### Which biaxial strain in the (001) plane gives ZrSO (P4/nmm) the wanted band gap

I looked for the biaxial strain in the (001) plane at which the band gap of ZrSO (P4/nmm) comes to 0.943 eV, within 0.010 eV, using PBE in the unnamed code. We can only run the calculations at -1, 0, +1 and +2 %.

I started at -1 %, which gives 0.715 eV. With the first run at the limit of the range giving a value that was too low, every remaining setting lies on one side of it. Next in line was +1 %, which gave 0.867 eV. Drawing a straight line through the last two results puts the target near +2.0 %. I ran the nearest setting, +2 %, and got 0.942 eV. At +2 % the result, 0.942 eV, meets the target of 0.943 eV. That took three runs.